At which thickness of a film with (100) faces does the mean nearest-neighbour distance of Zr2N (rutile) come to 2.210 Å, to within 0.002 Å? Calculations with PBEsol in the unnamed plane-wave code are used to find out. Calculations are available only at the following settings: 5.4, 8.1, 10.7 and 13.4 Å.

Run 1 at 13.4 Å gives 2.227 Å. The first run used a setting at one end of the range, and its result was too high. Only settings on one side of it remain, so 10.7 Å is run next. It gives 2.222 Å. The change was in the right direction but too small. A run further on, at 8.1 Å, yields 2.210 Å. The result is within the tolerance, so no further runs are needed. Total: three runs.

The table below gives the complete sequence of runs.

```
thickness (Å)  mean nearest-neighbour distance (Å)
13.4                                         2.227
10.7                                         2.222
8.1                                          2.210
```